### Tuning the density of ZnHg3Te4 (P-4m2) by biaxial strain in the (001) plane

I wanted to find the biaxial strain in the (001) plane at which ZnHg3Te4 (P-4m2) had a density of 7.381 g/cm³, to within 0.008 g/cm³, and ran PET-OMAD-S calculations in UPET 0.3.1 to find it. Runs were possible at -1.2, 0, +1.2 and +2.4 % and at no other settings.

The starting point was 0 %, and the run there gave 7.436 g/cm³. Since stretching a crystal usually lowers its density and the current value was too high, the next run went to +1.2 %. That run gave 7.379 g/cm³. The result was within the tolerance, which ended the search after two runs.